Calculations with rSCAN in VASP were used to determine the pressure at which Y2Al8Co (P4/mmm) attains a density of 4.14 g/cm³, within 0.03 g/cm³. Within this study, runs can be made at 0, 5, 10 and 15 GPa and at no other setting.

A first calculation at 0 GPa results in 3.85 g/cm³. At this stage the result was too low. It is known that pressure raises the density, so 5 GPa was chosen next, giving 4.04 g/cm³.

Because the previous step did not go far enough, the next run was at 10 GPa. It gives 4.21 g/cm³. The search ended without a match. Although the target of 4.14 g/cm³ falls between the results for 5 GPa and 10 GPa, which are adjacent settings, both lie outside the tolerance. Of the two, 10 GPa comes closest (4.21 g/cm³). A straight line between them reaches the target at roughly 7.9 GPa.